You wanted to know what biaxial strain in the (001) plane brings the volume per atom of AlNi (CsCl type) to 11.41 Å³, give or take 0.01 Å³. I ran EAM calculations in LAMMPS 22 Jul 2025 to find out. I should mention that I'm limited to 0, +0.75, +1.5 and +2.25 %, and runs at any other setting aren't possible.

The first run, at 0 %, gave 11.36 Å³. Because stretching a crystal usually gives it more volume, a value that is too low tells you which side of the range to search. I therefore went to +1.5 % and got 11.47 Å³.

A straight line through the last two runs reaches the target at about +0.68 %. The nearest available setting is +0.75 %, which gave 11.41 Å³. That falls within the tolerance, so no further runs were needed.